The search runs over 11 crystals of space group I4_1/amd. The target volume per atom is 29.94 Å³, within 0.70 Å³. One candidate at a time gets a PBE calculation in VASP.

Before any run, we have the mean atomic mass of each candidate. It is listed below.

```
candidate  mean atomic mass (u)
Si2Ge                     42.93
DyAgH2                    68.10
Sr                        87.62
AlH3                       7.50
RuSi4                     42.68
Ag                       107.87
S                         32.06
Li2H                       4.96
YbBi                     191.01
CaC4O4                    16.90
Co                        58.93
```

For crystals of space group I4_1/amd, a higher mean atomic mass mostly goes with a larger volume per atom. That is what earlier results show. So it guides which candidate we pick.

First up is RuSi4, which gives 15.57 Å³. The result is too low, so the next mean atomic mass should be higher. Ag has 107.87 u. It gives 19.72 Å³. The value is below the target. Next comes a crystal with a higher mean atomic mass: YbBi, at 191.01 u. Its result is 29.82 Å³. This is close enough to 29.94 Å³. So this crystal is the one we wanted.